Problem: which of the 11 crystals that contain niobium has a shear modulus of 95.1 GPa, to within 3.0 GPa? The shear modulus is calculated with PET-OMAD-S in UPET, one candidate at a time. We begin with the formation energy of each candidate, known from earlier calculations.

<table>
<tr><th>candidate</th><th>formation energy (eV/atom)</th></tr>
<tr><td>Hf2NbC3 (I4/mmm)</td><td>-0.91</td></tr>
<tr><td>TaNb4P5 (P-6m2)</td><td>-1.08</td></tr>
<tr><td>Hf2Nb2CN3 (P4mm)</td><td>-1.44</td></tr>
<tr><td>Ta2NbVC4 (Pmm2)</td><td>-0.60</td></tr>
<tr><td>TiNb7N8 (Pmmm)</td><td>-1.28</td></tr>
<tr><td>TiNbMo2 (Heusler)</td><td>-0.08</td></tr>
<tr><td>HfNbC2 (I4_1/amd)</td><td>-0.86</td></tr>
<tr><td>Ti4TaNbRu6 (Amm2)</td><td>-0.59</td></tr>
<tr><td>NbMoSi (Fmmm)</td><td>-0.49</td></tr>
<tr><td>TaNbRh6 (P4/mmm)</td><td>-0.59</td></tr>
<tr><td>NbWMo5 (Fmm2)</td><td>-0.02</td></tr>
</table>

In earlier results for crystals that contain niobium, the formation energy and shear modulus mostly move in opposite directions, a higher formation energy going with a lower shear modulus. This shapes the choice. The first candidate is HfNbC2. Its shear modulus comes out at 155.6 GPa. Since the value exceeds the target, we choose a higher formation energy: TiNbMo2 (-0.08 eV/atom), which gives 35.2 GPa. A straight line through the last two results puts the target at a formation energy of about -0.47 eV/atom. Of those left, NbMoSi is nearest (-0.49 eV/atom) and gives 96.2 GPa. The result agrees with the target of 95.1 GPa within the tolerance, so this is the crystal sought.